Finding the share of W replaced by Ta that gives TiW7 (Cmmm) a target lattice parameter b

The task is to find the share of W replaced by Ta that gives TiW7 (Cmmm) a lattice parameter b of 4.5051 Å, to within 0.0010 Å. The runs use PET-MAD-S 1.6 in UPET. Calculations are available only at the following settings: 0, 3.57, 7.14 and 14.29 %.

We start at 0 % and obtain 4.5011 Å. Starting at an extreme setting gave a value below the target. The remaining candidates therefore all lie on one side, and 7.14 % is tried next. The result is 4.5108 Å. From the last two runs, a linear estimate gives about 2.9 %. The closest available setting, 3.57 %, yields 4.5056 Å. Here the result meets the tolerance, and the search ends.